For MgZn3Se2S2 (P3m1), the thickness of a film with (11-20) faces is changed until the electron affinity is 3.64 eV, within 0.02 eV. All runs are done with PBE in the unnamed code. Only the values 4, 6, 8 and 10 Å can be sampled in the calculations.

The first run, at 10 Å, gives 3.69 eV.

Run one used the outermost setting, and the value came out too high. The remaining settings are all on one side. The search moved to 6 Å. This run gave 3.55 eV.

The results at 6 Å and 10 Å bracket the target. A run at 8 Å, between them, gives 3.64 eV.

This result lies close enough to the target of 3.64 eV. The search stops after three runs.